Which of 9 crystals of the NiAs type that contain phosphorus has a density of 5.864 g/cm³, within 0.300 g/cm³? The density is calculated for one candidate at a time with r2SCAN in the unnamed code.

The candidates, with their known mean atomic mass:

```
candidate  mean atomic mass (u)
WP                          107
MoP                          63
CrP                          41
TaP                         106
TiP                          39
InP                          73
VP                           41
AlP                          29
BP                           21
```

Among crystals of the NiAs type that contain phosphorus, a higher mean atomic mass has mostly gone with a higher density in earlier results. The choice of candidates follows this rule.

1. Starting with MoP, the result is 7.295 g/cm³.
2. The value is too high. CrP is calculated next, because its mean atomic mass of 41 u is lower. The result is 5.668 g/cm³.

The search ends with CrP, whose value of 5.668 g/cm³ meets the target.